For AlN (wurtzite), the aim is a volume per atom of 10.339 Å³, within 0.010 Å³, and the quantity to be varied is the strain along [0001] under uniaxial stress. The calculations were carried out at the r2SCAN level in VASP. Calculations are, however, available only at -1.6, -0.8, 0, +0.8 and +1.6 %, so the answer must be drawn from these settings alone.

Starting at −1.6 %, one obtains 10.285 Å³. Because stretching a crystal usually gives it more volume, a value that is too low indicates which side of the range to explore. The next run, at 0 %, yields 10.385 Å³. Drawing a straight line through the two most recent results, one expects the target at roughly −0.74 %. At −0.8 %, the nearest available setting, the value is 10.334 Å³. With the target met to within the tolerance, nothing further is required.